**Finding the biaxial strain in the (0001) plane that gives NaInS2 (R-3m) a set volume per atom**

For NaInS2 (R-3m), we search for the biaxial strain in the (0001) plane that brings the volume per atom to 20.97 Å³. A result within 0.04 Å³ counts as a match. The method is PBEsol, and the program is the unnamed code. The runs are limited to 0, +1, +2 and +3 %.

The first result, at 0 %, is 20.73 Å³. It is known that stretching a crystal usually gives it more volume. The current value is too low, so the next setting was +1 %. This run gave 21.00 Å³. This is within the tolerance of the target, so the search ends.